The aim was to find the pressure at which the volume per atom of LiInO (C2/m) came to 14.64 Å³, within 0.09 Å³. The runs used r2SCAN in VASP. Only a fixed set of settings was available for the simulations: 0, 2, 4 and 8 GPa.

At 0 GPa, the starting point, the result was 16.38 Å³. The value so far was too high. Since pressure lowers the volume per atom, the next run used 2 GPa, which gave 15.80 Å³. That step went the right way but not far enough, so the next run was at 8 GPa, further on. It gave 14.62 Å³. With that, the target of 14.64 Å³ was met, and the search stopped.